Task: among 14 crystals with the zinc-blende structure, find one whose minimum direct gap is 1.73 eV, within 0.20 eV. Candidates are computed one after another. We use r2SCAN in the unnamed plane-wave code.

The table gives the volume per atom for each candidate. These values come from earlier calculations.

```
candidate  volume per atom (Å³)
InP                       25.77
AlSb                      29.46
BeS                       14.43
BP                        11.67
BaS                       43.58
BN                         5.88
CdTe                      35.26
ZnSe                      22.73
AlN                       10.43
InAs                      28.51
ZnTe                      28.58
CaO                       17.71
BeSe                      17.19
BAs                       13.67
```

For crystals with the zinc-blende structure, volumes per atom and minimum direct gaps mostly move in opposite directions in earlier results. So a larger volume per atom points to a smaller minimum direct gap. The choice follows this rule.

CaO is calculated first. Its minimum direct gap is 4.38 eV.

Too high. The next candidate needs a larger volume per atom. We take ZnTe, at 28.58 Å³. The result is 1.78 eV.

This crystal fits. The search is complete after two runs.